This search looks for the strain along [1-100] under uniaxial stress that gives AuPd (R-3m) a volume per atom of 16.643 Å³. The tolerance is 0.007 Å³. Each run uses PBE in VASP. The search is limited to -1.2, 0, +1.2 and +2.4 %. Runs cannot be made at any other setting.

The first run is at +2.4 %. It gives 16.693 Å³.

So far the result is too high. Since stretching a crystal usually gives it more volume, the search moves to 0 %. That run gives 16.597 Å³.

The last two runs define a straight line. It meets the target near +1.1 %. The run is made at +1.2 %, the nearest setting, and gives 16.643 Å³.

That is close enough to 16.643 Å³. No further runs are needed.